**Matching a target mean nearest-neighbour distance within crystals that contain tin**

This entry searches 10 crystals that contain tin for one whose mean nearest-neighbour distance is 2.8284 Å to within 0.0300 Å. Candidates are calculated one after another with PET-OMAD-S, using UPET 0.3.1.

The following table lists the candidates with the mean atomic mass of each, taken as known.

```
candidate,structure,mean atomic mass (u)
GeSn3Se4,P4/mmm,93.08
In4Sn,C2/m,115.60
ZrSn3Se8,R-3m,89.93
Si2GeSnO8,Cmmm,31.29
Cu2HgSnSeS3,Cm,77.69
Ga4Sn3Pb,I-42m,105.28
Mo6SnAs,Pm-3,96.17
Ge2SnSe3,Cm,83.48
GeSn2Te2Se2,C2/m,103.31
CdSn2O3,C2/m,66.30
```

The choice is guided by earlier results for crystals that contain tin, in which the mean atomic mass and the mean nearest-neighbour distance mostly rise together.

The search opens with CdSn2O3, for which the result is 2.1658 Å.

The value is too low, which points to a higher mean atomic mass. The next choice, Ga4Sn3Pb at 105.28 u, yields 2.8302 Å.

This meets the target of 2.8284 Å within the tolerance, so this crystal is the match, after two runs.